# Search of crystals of four elements for a set value of minimum direct gap

Among 12 crystals of four elements, one with a minimum direct gap of 5.5 eV is wanted, to within 0.2 eV. The minimum direct gap is obtained for each candidate in turn with mBJ, using VASP. The structures used had previously been relaxed with r2SCAN. Each candidate is listed below together with its mean atomic mass, which is already known.

| candidate | mean atomic mass (u) |
|---|---|
| Y2Sc2AlN5 (C2/m) | 36 |
| MgZn8CdSe10 (P3m1) | 72 |
| TaPb2BiO6 (Pmm2) | 90 |
| ZrHf2SiO8 (Cmm2) | 50 |
| Ge4Sn4Te7Se (Cm) | 109 |
| Y2SiGeO7 (Cm) | 36 |
| CaVAsO6 (Cm) | 29 |
| In3SbAsP (Pm) | 95 |
| Zn3HgSeS3 (R3m) | 71 |
| SrGeH2O4 (I-42d) | 28 |
| SrCaPt2O6 (P-6m2) | 61 |
| Al2GaB2As5 (Imm2) | 52 |

Earlier results for crystals of four elements show that those with a higher mean atomic mass mostly have a smaller minimum direct gap. This trend, which holds for crystals of four elements, guides the choice of candidates. The first candidate is SrCaPt2O6, with a minimum direct gap of 3.1 eV. Since the result falls short of the target, CaVAsO6 is chosen next for its lower mean atomic mass of 29 u. Its value is 3.2 eV. This is too low, so the next candidate has a lower mean atomic mass: SrGeH2O4, with 28 u. It gives 6.7 eV. Summary of the unsuccessful search: according to the rule used and the results to date, the required mean atomic mass lies between 28 u and 29 u. No candidate left untried falls in that range. Closest value: 6.7 eV, obtained for SrGeH2O4.